We want to find the biaxial strain in the (001) plane at which TiNbN2 (P4/mmm) has a density of 6.81 g/cm³, within 0.02 g/cm³. The runs are done with vdW-DF-cx, using VASP 6.6.1. We should keep in mind that runs can only be made at the following settings: -1.6, -0.8, 0, +0.8 and +1.6 %.

The first run, at 0 %, gives 6.88 g/cm³. The value so far is too high. Since stretching a crystal usually lowers its density, the next setting should lie on the side this indicates, and so we take +1.6 %, which gives 6.71 g/cm³. The straight line through the two most recent results crosses the target close to +0.66 %. So we run at +0.8 %, the nearest setting, and get 6.80 g/cm³. With this the target of 6.81 g/cm³ is reached within the tolerance, and the search ends after three runs.